## Minimum direct gap among crystals of space group Cm

The question here is which of 14 crystals of space group Cm reaches a minimum direct gap of 0.904 eV, give or take 0.090 eV. We calculated the minimum direct gap one candidate at a time, using MS2 in GPAW 26.7.0. We did not relax the structures in this step. They had already been relaxed with PBE. The known mean atomic mass values of the candidates are these:

```
candidate	mean atomic mass (u)
Sc2AlBN4	23
ScAl2GaN4	28
AlIn2BN4	40
In4B3P7	51
Al2GaAs2P	51
Ga4B3P7	38
AlGa3P4	45
Si5SnC6	28
Si7Ge4Sn3	60
AlGa3As2P2	56
Ga4In4As3P5	70
Y2AlBN4	34
AlGa2BN4	29
YAlGa2N4	39
```

Our choice was guided by earlier results for crystals of space group Cm, where those with a higher mean atomic mass mostly have a smaller minimum direct gap. First we calculated Sc2AlBN4: 2.680 eV. The value is above the target, so we picked AlGa3As2P2, which has a higher mean atomic mass (56 u). Its result is 1.523 eV. This is too high, so next we tried a crystal with a higher mean atomic mass: Ga4In4As3P5, whose mean atomic mass is 70 u. It gives 0.703 eV. The value is below the target, so we picked Si7Ge4Sn3, which has a lower mean atomic mass (60 u). Its result is 0.749 eV. We made four runs in total and did not find the crystal we were after. From what we have seen so far, and following the rule that guided the search, its mean atomic mass should be somewhere between 56 u and 60 u. Unfortunately, no candidate we have not tried yet lies between those two values. The best we managed was 0.749 eV, for Si7Ge4Sn3.